**Matching a wanted mean nearest-neighbour distance within a set of crystals that contain calcium**

Using PBEsol in Quantum ESPRESSO, we calculate the mean nearest-neighbour distance of 9 crystals that contain calcium one by one until a value of 2.235 Å, within 0.030 Å, turns up.

The table below gives the known mean atomic mass of every candidate.

| candidate | mean atomic mass (u) |
|---|---|
| BaCaRu2O6 (P4/mmm) | 48 |
| SrCa3Zn2N4 (Amm2) | 39 |
| CaIrO3 (Cmcm) | 56 |
| Ca3AlN3 (P4/mmm) | 27 |
| CaHfN2 (I4_1/amd) | 62 |
| CaCd2As2 (P-3m1) | 83 |
| Ca2SnO4 (Pbam) | 38 |
| SrCa2PN (P4/mmm) | 43 |
| Ca2BiCl (P3m1) | 81 |

The choice is guided by earlier results for crystals that contain calcium, where a higher mean atomic mass mostly went along with a larger mean nearest-neighbour distance. The first candidate is Ca3AlN3, with a mean nearest-neighbour distance of 2.093 Å. That's too low, so next is a crystal with a higher mean atomic mass: Ca2SnO4, at 38 u. It gives 2.157 Å. A linear estimate based on the last two results gives a mean atomic mass of about 51 u. The closest remaining candidate, BaCaRu2O6 with 48 u, gives 2.110 Å. With BaCaRu2O6, the value moved the wrong way despite the guide, which shows that the mean atomic mass does not decide everything. We carry on. Because the result is too low, CaHfN2 is calculated next. Its mean atomic mass of 62 u is higher, and it yields 2.217 Å. This crystal meets the target, and the search ends after four runs.